For Sn (I4_1/amd), the pressure is sought at which the basal-plane product of resistivity and mean free path equals 7.630 ×10⁻¹⁶ Ω m² to within 0.006 ×10⁻¹⁶ Ω m². The calculations employ PBEsol and were run in Quantum ESPRESSO 7.5. The available settings are limited to 0, 1, 2 and 3 GPa, and calculations at intermediate values are not possible.

The initial run was made at 0 GPa and produced 7.760 ×10⁻¹⁶ Ω m².

The first run used the setting at one end of the range, and its value came out too high. That leaves only the settings on one side, so 1 GPa is tried next. It gives 7.721 ×10⁻¹⁶ Ω m².

A straight line through the last two runs reaches the target at about 3.3 GPa. The nearest available setting is 3 GPa, which gave 7.632 ×10⁻¹⁶ Ω m².

This value agrees with the target of 7.630 ×10⁻¹⁶ Ω m² within the tolerance, and the search ends here.